The target is a band gap of 1.98 eV for ScGa2In3N6 (C2/m), with an accepted deviation of 0.01 eV. The required strain along [001] under uniaxial stress is found from a series of mBJ calculations in VASP 6.6.1. The geometries are those obtained from an earlier relaxation with r2SCAN. Only the settings 0, +1, +2 and +3 % are available for runs.

A first calculation at 0 % yields 2.10 eV.

Because the first run was placed at the end of the available range and its value was too high, the search is restricted to the settings on one side. The next run uses +1 %, and 2.04 eV is obtained.

A straight line through the last two runs reaches the target at about +2.0 %. The nearest available setting, +2 %, is used next and gives 1.98 eV.

With this result inside the tolerance, the search is complete after three runs.